## Locating a crystal with a specified minimum direct gap among crystals that contain phosphorus

Of 10 crystals that contain phosphorus, the aim was to identify one with a minimum direct gap of 3.411 eV, to within 0.200 eV. The minimum direct gap was obtained with GLLB-SC in GPAW, candidate by candidate. Before these calculations, the structures had been relaxed using r2SCAN. The table below gives the mean atomic mass of every candidate, which was known beforehand.

```
candidate  structure  mean atomic mass (u)
B2SbP          P-4m2                  43.6
Ga2AsP          P3m1                  61.3
AlPO4         P3_121                  20.3
CdSnP2         I-42d                  73.3
AlGa2P3        I-4m2                  43.2
Al2GaP3         P3m1                  36.1
AlGa3P4         P3m1                  45.0
In2AsP          P3m1                  83.9
Li5PS4Cl2       Amm2                  22.1
Al2AsP          P3m1                  40.0
```

Earlier results for crystals that contain phosphorus showed that those with a higher mean atomic mass mostly had a smaller minimum direct gap, and this guided the choice of candidates. The calculation for B2SbP, the first candidate, gave 0.983 eV. To bring the value up, the search moved to a lower mean atomic mass: Li5PS4Cl2, with 22.1 u, gave 4.819 eV. From the last two results, a straight line suggested a mean atomic mass of about 30.0 u. Among those left, Al2GaP3 was nearest at 36.1 u, and its result was 3.272 eV. This crystal met the target within the tolerance, which concluded the search after three runs.